Finding the biaxial strain in the (001) plane that gives Fe2Si3 (P-4c2) a chosen volume per atom

Using PBEsol in VASP, we look for the biaxial strain in the (001) plane at which Fe2Si3 (P-4c2) reaches a volume per atom of 11.76 Å³, allowing a deviation of 0.02 Å³. Runs exist for 0, +0.75, +1.5 and +2.25 % and for no other settings, so the question has to be answered on this grid.

The search begins at 0 %, where the value is 11.65 Å³.

As stretching a crystal usually gives it more volume, and the present value is too low, the search moves towards +0.75 %. With this setting we obtain 11.77 Å³. This is within the tolerance of the target, so the search ends here.